Search over share of S replaced by Te for ZnS (wurtzite): the lattice parameter a should come to 3.8563 Å within 0.0090 Å. Calculations: Stillinger-Weber, LAMMPS. The available settings are 0, 5.56, 12.5 and 25 %, and no runs can be made at other values.

At 12.5 % the calculation gives 3.9060 Å. Too high. One run does not show which way to go, so a second run is made at 5.56 %: 3.8602 Å. The search ends at 5.56 %. Value 3.8602 Å, target 3.8563 Å, two runs in total.